This section describes a search among 12 crystals of space group C2/m for one whose effective electron mass equals 0.42 mₑ, within 0.03 mₑ. Each candidate is calculated individually with GLLB-SC in GPAW. The crystal structures used in these calculations had previously been relaxed with PBEsol. Earlier calculations provide the band gap for every candidate, as summarised in the following table.

```
candidate    band gap (eV)
Al3InN4              3.355
Zn3Sb2S2Cl8          4.445
GaIn3N4              0.824
Be3CdF8              9.329
Sc2AlN3              1.853
Al2O3                8.030
NaN3                 6.377
Ru3OsP8              0.842
Cs2LiGaH4F2          5.218
ZnSiO3               5.238
HfSiGe4N8            2.140
Mg5ZnO6              6.353
```

Earlier results for crystals of space group C2/m show that those with a larger band gap mostly have a larger effective electron mass. This relation is used to guide the choice of candidates. ZnSiO3 is taken as the first candidate. The calculated effective electron mass is 0.38 mₑ. Since the result falls short of the target, the next candidate should have a larger band gap. Mg5ZnO6, at 6.353 eV, is selected and yields 0.41 mₑ. With this result the search is complete after two runs. The crystal matches 0.42 mₑ within the tolerance.